For Al4InP5 (R3m), the strain along [0001] under uniaxial stress is sought at which the minimum direct gap comes to 2.432 eV (within 0.006 eV). The runs use SCAN in VASP. Runs are possible only at the following settings: -3, -2, -1 and 0 %.

First run: −3 %, giving 2.348 eV. With the first run at the edge of the range already too low, the remaining candidates all lie on one side. The next is −2 %, with 2.393 eV.

By a straight line through the last two points, the target lies at about −1.1 %. −1 % is nearest and gives 2.429 eV. That is within the tolerance. The search stops here, after three runs.

The runs above, listed in the order in which they were carried out:

| strain (%) | minimum direct gap (eV) |
|---|---|
| −3 | 2.348 |
| −2 | 2.393 |
| −1 | 2.429 |